### NiPtSi2 (Pmc2_1): finding the thickness of a film with (010) faces that gives a wanted density of states near the Fermi level

This entry tracks a search for the thickness of a film with (010) faces that brings the density of states near the Fermi level of NiPtSi2 (Pmc2_1) to 0.37 states/eV per atom, within 0.01 states/eV per atom, using LDA calculations in the unnamed code. Calculations are available only at the following settings: 5.7, 11.5, 17.2 and 22.9 Å.

The search begins at 11.5 Å, which gives 0.49 states/eV per atom.

That is too high, and one run alone does not show which way to move, so a second run was made at 17.2 Å. It gives 0.42 states/eV per atom.

That moved toward the target without reaching it. Going further, to 22.9 Å, gives 0.37 states/eV per atom.

This is within the tolerance of the target, so the search stops here after three runs.